For NiCuIr (P3m1), the share of Ni replaced by Pt was varied to bring the density to 17.53 g/cm³, within 0.20 g/cm³. Each run was a PET-OMat-S calculation in UPET. For this question, the available settings were 0, 33.3, 66.7 and 100 %, and each run used one of these values.

A first run was made at 66.7 %. It gave 16.43 g/cm³. The value was below the target. Since one run could not show the direction, a second run was made at 100 %, which gave 17.66 g/cm³. With 17.66 g/cm³ at 100 %, the target was met after two runs. Interpolating between the runs, exactly 17.53 g/cm³ would have been reached at about 96.5 %.